We determine the share of Ga replaced by Al for which the band gap of GaInSe2 (single layer) comes to 1.83 eV, within 0.01 eV, by a sequence of calculations with PBEsol in GPAW 26.7.0. At settings other than 0, 33.3, 66.7 and 100 %, no runs could be done.

A first run is made at 100 %. It gives 1.99 eV. At the outermost setting the first result exceeds the target. The remaining candidates all lie on one side of it, so 66.7 % follows, with the result 1.94 eV. The change was in the right direction but insufficient, so the setting is moved further to 33.3 %. This gives 1.83 eV. With this value the tolerance is met, and the search is complete.

All runs of this section are collected in the following table in chronological order.

| share replaced (%) | band gap (eV) |
|---|---|
| 100 | 1.99 |
| 66.7 | 1.94 |
| 33.3 | 1.83 |